To find the pressure at which the density of Ta2Nb3As5 (C2/m) comes to 9.16 g/cm³, give or take 0.03 g/cm³, I did a series of PET-MAD-S 1.6 runs in UPET 0.3.1. The only settings available for runs are 0, 3, 6 and 9 GPa.

I began with 0 GPa and got 8.95 g/cm³.

The result so far is too low. Since pressure raises the density, I moved to 6 GPa, which gives 9.38 g/cm³.

A straight line through the last two runs reaches the target at about 2.9 GPa. The nearest setting available is 3 GPa, which gives 9.17 g/cm³.

This lies within the tolerance, which ends the search after three runs.

All runs mentioned so far, in the order I made them:

```
pressure (GPa),density (g/cm³)
0,8.95
6,9.38
3,9.17
```